**Screening films with (001) faces that contain oxygen for a target electron affinity**

Of 14 films with (001) faces that contain oxygen, the aim was to identify one with an electron affinity of 1.981 eV, to within 0.200 eV. The electron affinity was obtained with PBE in Quantum ESPRESSO, candidate by candidate. The table below lists the mean nearest-neighbour distance of the candidates, as obtained in earlier calculations.

```
candidate	crystal structure	film	mean nearest-neighbour distance (Å)
ZrSiO4(001)	I4_1/a	10.6 Å	1.74
NaBiO2(001)	C2/c	4.8 Å	2.15
SrMoO4(001)	I4_1/a	6.1 Å	1.90
LaNbO4(001)	I4_1/a	14.7 Å	1.97
ZnSn2O5(001)	Cmcm	5.2 Å	1.98
ZrHfO4(001)	P2_1	15.8 Å	2.06
TaAlO4(001)	C2/m	12.4 Å	1.88
HfSnO4(001)	P2_1/c	5.4 Å	1.98
Sr2ZrHfO6(001)	P2_1/c	11.7 Å	2.12
HfO2(001)	I4_1/amd	5.3 Å	2.06
HfTiO4(001)	P2_1/c	10.4 Å	1.91
ScAlO3(001)	C2/m	11.5 Å	1.83
GeSnO4(001)	P2_1/c	10.3 Å	1.88
ZrO2(001)	I4_1/amd	5.4 Å	2.08
```

Earlier results for films with (001) faces that contain oxygen showed that those with a larger mean nearest-neighbour distance mostly had a smaller electron affinity, and this guided the choice of candidates.

The search began with ZrSiO4(001), which gave 3.409 eV.

The value exceeded the target, and TaAlO4(001), whose mean nearest-neighbour distance of 1.88 Å was larger, was calculated next. It gave 2.900 eV.

Based on a linear estimate from the last two results, the target corresponded to a mean nearest-neighbour distance of about 2.13 Å. Next came Sr2ZrHfO6(001), the nearest remaining candidate (2.12 Å), which gave 2.093 eV.

This crystal therefore matched the target of 1.981 eV, and the search was complete after three runs.